A step-by-step search among crystals of space group R3m for a target effective electron mass

The target is an effective electron mass of 0.21 mₑ, with a tolerance of 0.02 mₑ. There are 12 crystals of space group R3m to choose from. We calculate them one at a time, with PBEsol in VASP 6.6.1.

Earlier calculations give the minimum direct gap of each candidate. The table below lists these values.

\begin{tabular}{lr}
\hline
candidate & minimum direct gap (eV) \\
\hline
YInN2 & 0.8 \\
Cs3LuBr3Cl3 & 4.3 \\
In4CdP4S & 0.5 \\
KCNO & 4.7 \\
HfTiPb2O6 & 2.7 \\
Al4InSb2As3 & 0.4 \\
Ga5In2P7 & 0.9 \\
Y2ScGaN4 & 1.3 \\
Y2Al2Ga3N7 & 1.3 \\
MgCd3SeS3 & 1.3 \\
CaZn3O4 & 1.0 \\
ZnAlPS & 2.0 \\
\hline
\end{tabular}

Here is a useful pattern from earlier results. Among crystals of space group R3m, the effective electron mass is mostly larger when the minimum direct gap is larger. This guides the search. Let us begin with Y2Al2Ga3N7. Its effective electron mass is 0.40 mₑ. The value lies above the target. The next candidate should have a smaller minimum direct gap. Al4InSb2As3 has 0.4 eV, and it gives 0.08 mₑ. A straight line through the last two results puts the target at a minimum direct gap of about 0.8 eV. Of the remaining candidates, YInN2 comes nearest (0.8 eV), and it gives 0.14 mₑ. This falls short of the target. Next we look for a larger minimum direct gap. We take CaZn3O4, whose minimum direct gap is 1.0 eV. It yields 0.21 mₑ. This crystal fits. The search is over.